**Target density of states near the Fermi level of TiCo6Mo (P-6m2) and the corresponding biaxial strain in the (0001) plane**

The question is at which biaxial strain in the (0001) plane the density of states near the Fermi level of TiCo6Mo (P-6m2) comes to 0.957 states/eV per atom, within 0.004 states/eV per atom. It was answered by calculations with LDA using VASP 6.6.1. Before the present calculations, all structures had been relaxed using r2SCAN. No settings other than -2.4, -1.2, 0, +1.2 and +2.4 % can be used in the calculations.

The calculation at 0 %, the first of the series, gave 0.995 states/eV per atom.

As the value was too high and the direction of change was not yet known, a second run was made at -2.4 %. It gave 0.960 states/eV per atom.

As this falls within the tolerance, no further settings were examined.